The aim was a band gap of 0.76 eV for InAlN2 (P3m1), with a tolerance of 0.02 eV, reached by varying the biaxial strain in the (11-20) plane. All runs were done in CP2K 2026.2 at the PBE level. Runs were available for -2, -1, 0, +1 and +2 %, and only for these.

At 0 %, the starting point, the result was 0.89 eV. Since the result was too high and a single run gave no direction, a second run followed at -1 %. The result was 0.93 eV.

Since the last change went in the wrong direction, the search turned to +2 %. The result was 0.61 eV. A linear estimate from the last two runs put the target at about +0.6 %. The run was made at +1 %, the closest setting available, and gave 0.75 eV. Since this met the target within the tolerance, the search was complete after four runs.

The following table records every run in the order it was made.

| strain (%) | band gap (eV) |
|---|---|
| 0 | 0.89 |
| -1 | 0.93 |
| 2 | 0.61 |
| 1 | 0.75 |